## Density of states near the Fermi level across sheets that contain nickel and choice of a crystal with the wanted value

Among 8 sheets that contain nickel, one with a density of states near the Fermi level of 0.459 states/eV per atom to within 0.010 states/eV per atom was sought. Candidates were calculated one at a time with PBE+D3(BJ) in VASP. Earlier calculations provide the mean nearest-neighbour distance of each candidate, as given in the table below.

| candidate | form | mean nearest-neighbour distance (Å) |
|---|---|---|
| Ni3P3TeCl3 | 2 layers | 2.251 |
| Ni2TeS | single layer | 2.314 |
| CaNiPI | 3 layers | 2.622 |
| Ni2PBr2Cl | single layer | 2.343 |
| CrNiO4 | single layer | 1.899 |
| NiTe | 2 layers | 2.482 |
| NiPtSe2 | turned 180°, Se over Ni | 2.372 |
| NiBBiN | 2 layers | 1.886 |

In earlier results for sheets that contain nickel, a larger mean nearest-neighbour distance usually came with a higher density of states near the Fermi level. Candidates were selected with this in mind.

For CrNiO4, the first candidate, the result is 0.443 states/eV per atom. Below target. Next is Ni2TeS, chosen for its larger mean nearest-neighbour distance (2.314 Å), with the result 0.644 states/eV per atom. The value lies above the target. The search therefore moves to Ni3P3TeCl3, whose mean nearest-neighbour distance of 2.251 Å is smaller, and obtains 0.611 states/eV per atom. At the end of the search, no candidate matched. The results so far, combined with the rule that guided the selection, narrow the expected mean nearest-neighbour distance to values between 1.899 Å and 2.251 Å. No candidate left untried falls within these bounds. The closest result, 0.443 states/eV per atom, was obtained for CrNiO4 over three runs in total.